The aim is to find the pressure at which the lattice parameter c of LiYS2O8 (Amm2) equals 5.90 Å, within a tolerance of 0.01 Å. The calculations use LDA in VASP. The set of settings at which calculations were possible is limited to 0, 5, 10 and 15 GPa.

A first run is made at 0 GPa, giving 6.11 Å.

Given that the present result is too high, and given that pressure usually shortens the lattice parameters, the appropriate next setting is 10 GPa. It gives 5.90 Å. This value meets the target of 5.90 Å within the tolerance, so no further runs are required.